### Tuning BeSe (zinc blende) to a target lattice parameter a by way of the share of Be replaced by Mn

Goal: find the share of Be replaced by Mn at which the lattice parameter a of BeSe (zinc blende) reaches 5.4087 Å, within 0.0400 Å. Calculations with SevenNet-l3i5 in SevenNet answer this. Calculations are available at 0, 25, 75 and 100 % and at no other settings.

A first calculation at 75 % yields 5.7613 Å. The result lies above the target, so a second run at 100 % is needed to find the direction. It gives 5.9420 Å.

By a straight line through the last two points, the target lies at about 26 %. The run at 25 %, the closest setting available, gives 5.3990 Å. Close enough to 5.4087 Å, and the search stops here.